The question here is at which biaxial strain in the (001) plane the minimum direct gap of PbClF (P4/nmm) reaches 6.01 eV, within 0.01 eV. We answer it with GLLB-SC calculations in GPAW. The structures used here come from an earlier relaxation with PBE. The available settings are limited to -3, -1.5, 0, +1.5 and +3 %.

Our first try is at 0 %, which gives 6.07 eV. Too high so far. To see which way the value moves, we make a second run at -1.5 %, which gives 6.01 eV. The result falls within the tolerance, so the search is finished after two runs.